**Finding the biaxial strain in the (0001) plane at which In3AsP2 (P3m1) attains a chosen volume per atom**

I sought the biaxial strain in the (0001) plane at which the volume per atom of In3AsP2 (P3m1) reaches 26.148 Å³ within 0.060 Å³, using SCAN calculations in VASP. Calculations can be carried out only at the following settings: -1.5, -0.75, 0, +0.75 and +1.5 %.

I began at 0 % and obtained 26.405 Å³. It is known that stretching a crystal usually gives it more volume. As my value so far was too high, I moved to -1.5 %, where the calculation gave 25.840 Å³. A linear estimate from the last two runs places the target near -0.68 %. I therefore ran at -0.75 %, the closest setting available, and obtained 26.113 Å³. This is close enough to 26.148 Å³ to fall within the tolerance, so no further runs were needed.